This study searches among 12 crystals that contain tin for one with a minimum direct gap of 0.71 eV, to within 0.05 eV, calculating candidates one by one with LDA in CP2K. Structural relaxation was carried out in advance with rev-vdW-DF2, and the values were calculated for those structures.

The mean atomic mass of each candidate is known beforehand and appears in the table below.

```
candidate	structure	mean atomic mass (u)
ZnGeSn2O4	P4mm	54.93
Mg2CdSnO4	P4mm	42.97
ZnSnO2	P4mm	54.02
MgZnSn2O4	P4mm	48.89
ZnSnO2	Aem2	54.02
MoSnO5	P2_1/m	42.09
Mg2GeSnO4	Cm	37.99
Sn3SeO6	P-1	53.11
MgSn3O4	I4mm	55.55
Mg2CdSn5Se8	Pm	86.65
GeSnO2	Pmm2	55.83
MgSn5O6	P4mm	59.49
```

Earlier results for crystals that contain tin show that those with a higher mean atomic mass mostly have a smaller minimum direct gap. This trend guides the choice of the next candidate. The first candidate is ZnSnO2 (Aem2), and its minimum direct gap comes out as 1.99 eV. The result lies above the target, so the next choice is Mg2CdSn5Se8, with a higher mean atomic mass of 86.65 u. This gives 0.68 eV. This crystal is therefore the one that was looked for, and the search ends here.